The task is to find, among 9 crystals of two elements, one with a longitudinal speed of sound of 4.792 km/s, give or take 0.100 km/s. Each candidate is calculated in turn with PBEsol in VASP.

The following table shows the volume per atom of each candidate. These values come from earlier calculations.

```
candidate    structure  volume per atom (Å³)
Cu3Ag       Cu3Au type                 12.73
LiBr       zinc blende                 24.48
TaPt            P4/mmm                 15.87
YN           rock salt                 14.30
InPd5            P-62m                 15.27
PtTe2        CdI2 type                 24.27
Cd3Pd       Cu3Au type                 18.13
SiGe       zinc blende                 21.24
CsBi            P4/mmm                 38.01
```

Past calculations on crystals of two elements point to a trend. A larger volume per atom mostly comes with a lower longitudinal speed of sound. This guides the choice of candidates.

We start with LiBr. The calculation gives 3.151 km/s. This is below the target. A candidate with a smaller volume per atom should help, and TaPt has one, at 15.87 Å³. Its result is 4.772 km/s. That result is close enough to the target of 4.792 km/s. The search ends with this crystal.